Which of the crystals with the rock-salt structure has the target Fermi velocity?

This search covers 13 crystals with the rock-salt structure. The goal is a Fermi velocity of 3.0 ×10⁵ m/s within 0.3 ×10⁵ m/s, and we calculate candidates one at a time using PBE in CP2K 2026.2. We took structures that had already been relaxed with PBEsol.

The table below lists the mean atomic mass of each candidate, which is already known.

| candidate | mean atomic mass (u) |
|---|---|
| YSe | 83.94 |
| CoO | 37.47 |
| FeO | 35.92 |
| NbC | 52.46 |
| LaTe | 133.25 |
| NiO | 37.35 |
| NaS | 27.52 |
| SnSb | 120.23 |
| LuS | 103.52 |
| HfGe | 125.56 |
| ScTe | 86.28 |
| ScS | 38.51 |
| MnN | 34.47 |

In earlier results for crystals with the rock-salt structure, the ones whose mean atomic mass is higher mostly have a Fermi velocity that is higher, so the mean atomic mass is a useful guide here.

First up is LuS, with a Fermi velocity of 9.7 ×10⁵ m/s. The result is too high, so the next mean atomic mass should be lower. NaS has 27.52 u. It gives 2.1 ×10⁵ m/s. A straight line through the last two results puts the target at a mean atomic mass of about 36.52 u. Of the candidates left, FeO comes nearest (35.92 u), and it gives 3.3 ×10⁵ m/s. That matches the target of 3.0 ×10⁵ m/s, and the search ends after three runs.